### Pb2Bi2Se5 (P-3m1): search over biaxial strain in the (0001) plane for a target band gap

Task: find the biaxial strain in the (0001) plane at which the band gap of Pb2Bi2Se5 (P-3m1) reached 0.39 eV, within 0.01 eV. Calculations were run with rev-vdW-DF2 in VASP. The runs were limited to -2, -1, 0, +1 and +2 %. No other settings were possible.

The series began at 0 %, with a result of 0.35 eV. Since the value was too low and one run gave no direction, the next run was placed at +1 %. Result: 0.31 eV.

The last two results, joined by a straight line, put the target near -1.0 %. The next run was at -1 %, the closest available, and gave 0.39 eV. This result was close enough to the target of 0.39 eV, within the tolerance, and the search was finished.